Which of 14 crystals of three elements has an effective hole mass of 0.693 mₑ, within 0.100 mₑ? The effective hole mass is calculated with WC in GPAW, one candidate at a time. Before these calculations, all structures had been relaxed with PBE.

For each candidate, the minimum direct gap from earlier calculations is as follows:

| candidate | structure | minimum direct gap (eV) |
|---|---|---|
| Bi2TeS2 | I4_1md | 1.3 |
| Ga8SbP7 | Cm | 0.4 |
| Si3CO8 | C2/m | 3.2 |
| Na5LiS6 | Amm2 | 1.5 |
| CdPbS2 | P3m1 | 1.8 |
| MgSiO3 | R3c | 5.1 |
| TiSi2O6 | C2 | 4.2 |
| ZnGeCl6 | R-3 | 1.3 |
| LiBiO2 | P6_3/mmc | 2.2 |
| Zn4Te3Se | P3m1 | 0.5 |
| Mg4Te3Se | P3m1 | 1.9 |
| Ga5AsP4 | Cm | 1.2 |
| LiCuO | I4/mmm | 1.7 |
| NbInC2 | P6_3mc | 0.9 |

Among crystals of three elements, earlier results link a larger minimum direct gap to a larger effective hole mass in most cases. The search uses this.

The first run, on TiSi2O6, yields 2.647 mₑ. Above the target. Next is Bi2TeS2, whose minimum direct gap is smaller at 1.3 eV, giving 1.501 mₑ. Since the result lies above the target, Zn4Te3Se comes next, with a smaller minimum direct gap of 0.5 eV. Its value is 0.180 mₑ. Drawing a straight line through the two latest points gives a minimum direct gap near 0.8 eV, so NbInC2 (0.9 eV) is next. It gives 0.697 mₑ. This is the crystal the search was looking for.